Among 11 crystals that contain mercury, we look for one with a formation energy of −2.334 eV/atom, within 0.080 eV/atom, calculating the formation energy with PBE+U in VASP 6.6.1 for one candidate at a time.

The mean atomic mass is already known for every candidate and is listed below.

```
candidate,mean atomic mass (u)
Gd3Hg4Ge (I4/mcm),168
Fe6HgO8 (Fm-3m),44
CaEuHg (Pnma),131
Cs4Ni3HgF12 (Cmmm),57
VAg5HgO6 (P-31c),68
K2NiHgF6 (Fm-3m),45
V2Hg2OF6 (I4_1/amd),58
VHgF4 (I4_1md),55
Ba2GdZnHg10 (Immm),179
Ni2HgO4 (spinel),55
LaGdHg4Rh2 (Cmcm),163
```

Among crystals that contain mercury, a higher mean atomic mass has mostly gone together with a higher formation energy in earlier results. This trend guides which candidate we try next.

The first candidate is LaGdHg4Rh2, with a formation energy of −0.387 eV/atom.

The result exceeds the target, which points to a lower mean atomic mass. We therefore take K2NiHgF6 (45 u) and obtain −2.439 eV/atom.

The value lies below the target, so we move to VHgF4, whose higher mean atomic mass of 55 u should help. It gives −2.374 eV/atom.

This is close enough to −2.334 eV/atom to satisfy the tolerance, and we take this crystal as the result.